Matching a prescribed volume per atom within crystals that contain aluminium

Calculations with PBEsol in VASP, carried out for one candidate at a time, are used to find which of 16 crystals that contain aluminium has a volume per atom of 12.8 Å³ within 0.7 Å³. For each candidate, the mean atomic mass is available in advance:

| candidate | structure | mean atomic mass (u) |
|---|---|---|
| LaAlO3 | R3 | 43 |
| Sc4AlGaN6 | Cmmm | 30 |
| YSc3AlN5 | R3m | 32 |
| GaAl3As4 | P-43m | 56 |
| AlGa5As4P2 | R3 | 61 |
| KTi2AlO6 | Pmm2 | 26 |
| AlIn5As3P3 | P3m1 | 77 |
| AlGa4In2P7 | Imm2 | 54 |
| Al2CS | I-42d | 25 |
| SrAl2Bi2 | P6_3/mmc | 112 |
| LaAl2InO6 | R32 | 40 |
| AlGa4AsP4 | Imm2 | 50 |
| AlCo3SnS2 | R-3m | 55 |
| Zr2Al | I4/mcm | 70 |
| Al2B4Sb2As3P | Cm | 50 |
| Al3In5Sb4As2P2 | Cm | 85 |

In earlier work on crystals that contain aluminium, crystals with a higher mean atomic mass were mostly found to have a larger volume per atom. The search uses this tendency to select candidates. The search begins with AlGa4In2P7, whose volume per atom comes out as 21.6 Å³. The value lies above the target. The search therefore moves to KTi2AlO6, with a lower mean atomic mass of 26 u, and obtains 13.5 Å³. This crystal is therefore the one sought, and the search ends.